This search determines the biaxial strain in the (001) plane that brings the mean nearest-neighbour distance of Ca2CuCl2O2 (I4/mmm) to 2.310 Å, within 0.001 Å. Calculations use PET-OMAD-S and are performed in UPET 0.3.1. Runs are available only at the following settings: -2.4, -1.2, 0, +1.2 and +2.4 %.

Starting at 0 %, the result is 2.304 Å. As stretching a crystal usually moves its atoms apart, a value that is too low indicates on which side to continue. The next run uses +2.4 % and yields 2.316 Å. Assuming a linear dependence between the last two runs gives +1.2 %. The closest setting available, +1.2 %, yields 2.310 Å. This meets the target within the tolerance, which concludes the search.